Calculations with PBEsol in Quantum ESPRESSO seek the biaxial strain in the (001) plane at which the longitudinal speed of sound of K2Te (antifluorite) equals 2.969 km/s, within 0.007 km/s. Calculations are available only at -2, -1, 0, +1 and +2 %.

The search starts at +1 %. This gives 3.006 km/s. This lies above the target. To find the direction, a run at -1 % follows. It yields 3.074 km/s.

The last two runs define a straight line. It meets the target at about +2.1 %. The next run is at +2 %, the nearest setting. The result is 2.971 km/s. The value is within the tolerance of the target, so the search stopped.